**Tuning the volume per atom of SiGeO4 (Cmmm) by strain along [100] under uniaxial stress**

For SiGeO4 (Cmmm), the strain along [100] under uniaxial stress is adjusted until the calculated volume per atom lies within 0.010 Å³ of 8.827 Å³. All runs use MACE-MPA-0+D3(BJ) in MACE. Calculations are available only at the following settings: -2, -1, 0, +1 and +2 %.

The search begins at 0 %, where the value obtained is 8.724 Å³. Present result: too low. Relevant relation: stretching a crystal usually gives it more volume. Next setting: +2 %. Result at +2 %: 8.856 Å³. Since the target is bracketed by the runs at 0 % and +2 %, an intermediate setting, +1 %, is tried next. It gives 8.789 Å³. The target 8.827 Å³ is bracketed by the results for the adjacent settings +1 % and +2 %, and neither result is within the tolerance. Of the two, +2 % comes closer, at 8.856 Å³. Interpolating linearly, the target would be reached near +1.6 %.